# Searching crystals of space group P3m1 for a given minimum direct gap

The question is which of 12 crystals of space group P3m1 has a minimum direct gap of 0.5 eV, within 0.1 eV. The minimum direct gap is calculated with LAK in VASP, for one candidate at a time. These calculations start from structures relaxed with r2SCAN. The candidates and their known values of mean atomic mass are shown below.

| candidate | mean atomic mass (u) |
|---|---|
| Al5GaSb3As3 | 66.22 |
| Al5InSb4As2 | 73.88 |
| SrGaSiH | 46.61 |
| Zn2BeS3 | 39.33 |
| GaIn3P4 | 67.26 |
| CdHgSeS | 106.01 |
| Zn2CdHg3S6 | 86.44 |
| Si7Ge9 | 53.14 |
| Cd7HgSe8 | 101.20 |
| GaInP2 | 61.62 |
| ZnCd7Se8 | 92.75 |
| Si11Ge | 31.80 |

Earlier work on crystals of space group P3m1 gives a rule. A higher mean atomic mass mostly means a smaller minimum direct gap. The search follows this rule.

First, Cd7HgSe8 is calculated. The result is 0.9 eV. This is too high. So the next candidate should have a higher mean atomic mass. It is CdHgSeS, with a mean atomic mass of 106.01 u. It gives 0.5 eV. This is the crystal that was looked for. The search ends here.